**Locating the thickness of a film with (11-20) faces at which AlGaInN3 (P3m1) attains a given surface energy**

To establish the thickness of a film with (11-20) faces that gives AlGaInN3 (P3m1) a surface energy of 1.561 J/m² (tolerance 0.008 J/m²), a series of PET-OMAD-S calculations was performed with UPET. Runs are available at 4.9, 6.6, 8.2 and 9.9 Å and at no other settings.

An initial calculation at 8.2 Å returned 1.591 J/m². The value is too high, and one point alone does not indicate the direction of the trend. A second run at 4.9 Å gave 1.715 J/m². As the result moved the wrong way, the next point was chosen on the opposite side, at 9.9 Å, where the value was 1.564 J/m². With this value inside the tolerance, the search was concluded.